### Finding a target band gap among crystals of space group P3m1

We look among 9 crystals of space group P3m1 for one with a band gap of 0.34 eV, within 0.07 eV. The band gap is calculated with WC in Elk 10.4.9, one candidate after another. The crystal structures used here had been relaxed beforehand with PBEsol. The table below gives the mean atomic mass of each candidate, which is known beforehand.

| candidate | mean atomic mass (u) |
|---|---|
| Ge2SnTe2Se | 99.69 |
| MgCdS2 | 50.21 |
| AlGa2AsP2 | 50.55 |
| MgZn3S4 | 43.59 |
| InBSbP | 69.59 |
| Cu2AsBr | 70.48 |
| AlSb2P3 | 60.57 |
| MgCdTe2 | 97.98 |
| MgCdSe2 | 73.66 |

Among crystals of space group P3m1, a higher mean atomic mass mostly goes with a smaller band gap, as earlier results show. This tells us which candidates to try first.

Starting with MgZn3S4, we obtain a band gap of 2.20 eV.

We are above the target, so a crystal with a higher mean atomic mass comes next. For MgCdTe2, with 97.98 u, the value is 1.26 eV.

This is too high, so the next candidate should have a higher mean atomic mass. We take Ge2SnTe2Se, with a mean atomic mass of 99.69 u, and obtain 0.32 eV.

The result agrees with the target within the tolerance, so the search ends with this crystal.